Pressure as a control on the band gap of NaI (rock salt)

Using HSE06@PBE in GPAW, we look for the pressure that brings the band gap of NaI (rock salt) to 4.771 eV, allowing a tolerance of 0.020 eV. The geometries were taken from an earlier relaxation with PBEsol. No settings other than 0, 0.5, 1, 1.5 and 2 GPa were considered in the runs.

Starting at 0 GPa, the result is 4.653 eV. Starting from an end setting, the search obtained a value below the target, so only settings on the opposite side remain under consideration. Of these, 1 GPa is taken next and gives 4.822 eV.

A straight line through the last two runs reaches the target at about 0.70 GPa. The nearest available setting is 0.5 GPa, which gives 4.741 eV. Between the adjacent settings 0.5 GPa and 1 GPa, the results enclose the target of 4.771 eV, but each lies outside the tolerance, so no setting qualifies. The closest result, 4.741 eV, comes from 0.5 GPa. A linear estimate puts the crossing at about 0.69 GPa.